The pressure is adjusted until the lattice parameter a of Ta2O5 (Cmmm) lies within 0.003 Å of 3.863 Å. Each run uses PBE as implemented in ABINIT. The search is restricted to 0, 2.5, 5 and 7.5 GPa, since runs are possible at these settings alone.

The first run, at 2.5 GPa, gives 3.854 Å. The last result was too low. The correction follows from the fact that pressure usually shortens the lattice parameters. The next run was made at 0 GPa. This gave 3.870 Å. No available setting gives a result within the tolerance. The target of 3.863 Å is bracketed by the neighbouring settings 0 GPa and 2.5 GPa. Of these, 0 GPa comes closest, with 3.870 Å. A straight line through the two results meets the target at roughly 1.1 GPa.